### Finding the biaxial strain in the (0001) plane that gives ScAlGa2O6 (R3) a chosen volume per atom

Using PBEsol in Quantum ESPRESSO 7.5, we search for the biaxial strain in the (0001) plane at which the volume per atom of ScAlGa2O6 (R3) equals 9.646 Å³, give or take 0.010 Å³. Calculations are available only at -2.25, -1.5, -0.75 and 0 %, so the answer has to be one of these settings.

The search opens with a run at 0 %, which gives 9.836 Å³. At present the result is too high. We know that stretching a crystal usually gives it more volume, and this points towards −0.75 %. That setting gives 9.746 Å³. A straight line through the last two runs reaches the target at about −1.58 %. The nearest available setting is −1.5 %, which gives 9.653 Å³. The result is therefore acceptable and no further runs are needed.